The aim is to find, among 11 crystals of space group P-3m1, one with a Debye temperature of 490.0 K, to within 10.0 K. The Debye temperature is calculated with MACE-MPA-0+D3(BJ) in MACE 0.3.16, one candidate at a time. Earlier calculations give the following volume per atom for each candidate.

```
candidate   volume per atom (Å³)
Ba2Ti3PbO9                 12.69
BaHfP2O8                   15.25
NaLiS2                     18.45
Mg3ZnGe2O8                 11.14
Ba3Hf2TiO9                 14.02
LaYAl2O6                   12.61
LaYSc2O6                   14.27
BaHfSb2O8                  17.94
BaHfAs2O8                  16.49
Ba3HfTi2O9                 13.43
YScAl2O6                   11.10
```

Earlier results suggest that, within crystals of space group P-3m1, the Debye temperature is mostly lower where the volume per atom is larger. This informs the next choice.

Starting with BaHfSb2O8, the calculated Debye temperature is 233.2 K.

Below target. Next is Ba2Ti3PbO9, whose volume per atom is smaller, at 12.69 Å³. It returns 557.8 K.

By a linear estimate, the target corresponds to a volume per atom of about 13.79 Å³. Of the remaining candidates, Ba3Hf2TiO9 is closest at 14.02 Å³. Its result is 500.5 K.

A straight line through the last two results puts the target at a volume per atom of about 14.26 Å³. Of those left, LaYSc2O6 comes nearest (14.27 Å³) and gives 493.4 K.

This crystal is the one sought, and the search ends.